Among 10 crystals that contain aluminium, one with a bulk modulus of 178.2 GPa (within 6.0 GPa) is sought. Candidates are calculated one after the other with PET-MAD-S 1.6 in UPET 0.3.1.

From earlier calculations, formation energy is available for every candidate and is given in the table below.

| candidate | structure | formation energy (eV/atom) |
|---|---|---|
| Al6SbAs2P3 | C2 | −0.58 |
| AlAuN2 | R3m | 0.15 |
| Li2AlInS4 | I-4 | −1.33 |
| ScAl2InN4 | P1 | −1.27 |
| HfAlN2F | P-6m2 | −1.82 |
| Al2In3Sb4As | Cm | −0.27 |
| Hf4AlN3 | P6_3/mmc | −1.54 |
| AlGaIn2Sb2As2 | P-4m2 | −0.31 |
| AlGa5Sb5P | Cm | −0.25 |
| GaAl3N4 | Pm | −1.41 |

Among crystals that contain aluminium, bulk modulus mostly falls as formation energy rises according to earlier results. This trend was used to pick the next candidate.

Starting with AlGaIn2Sb2As2, a value of 52.7 GPa is found.

To bring the result up, Hf4AlN3 was tried, having a lower formation energy of −1.54 eV/atom. It gives 178.9 GPa.

The result lies within tolerance, so this is the crystal being searched for.